### Which pressure gives the wanted density for PtSe2 (2H-MoS2 type)

The density of PtSe2 (2H-MoS2 type) should come to 9.53 g/cm³, within 0.07 g/cm³. I search over the pressure, with PBE+D3(BJ) in the unnamed plane-wave code. My choice is limited to -2, -1, 0, 1.8, 4.2, 9, 18, 30 and 45 GPa.

At 0 GPa the result is 9.68 g/cm³. Current result: too high. Because pressure raises the density, the next setting is -2 GPa. It gives 9.27 g/cm³. A straight line through the last two runs reaches the target at about -0.7 GPa. The nearest setting available is -1 GPa, which gives 9.50 g/cm³. That meets the target of 9.53 g/cm³, and I end the search.

I collect all runs in the table below, earliest first.

```json
[
  {"pressure (GPa)": 0, "density (g/cm³)": 9.68},
  {"pressure (GPa)": -2, "density (g/cm³)": 9.27},
  {"pressure (GPa)": -1, "density (g/cm³)": 9.50}
]
```